## Tuning the volume per atom of TaN (P-62m) by biaxial strain in the (0001) plane

This memo reports a search for the biaxial strain in the (0001) plane at which TaN (P-62m) has a volume per atom of 11.315 Å³, to within 0.020 Å³. All runs use SevenNet-0 in SevenNet 0.13.0. Runs are available only at -3, -2, -1 and 0 %.

Starting at 0 % yields 11.546 Å³. At this stage the value is too high. Given that stretching a crystal usually gives it more volume, −1 % is the setting to try. It returns 11.419 Å³.

On a linear estimate the target lies at about −1.8 %. Running at the nearest available setting, −2 %, yields 11.301 Å³. Since this is within tolerance, the search ends after three runs.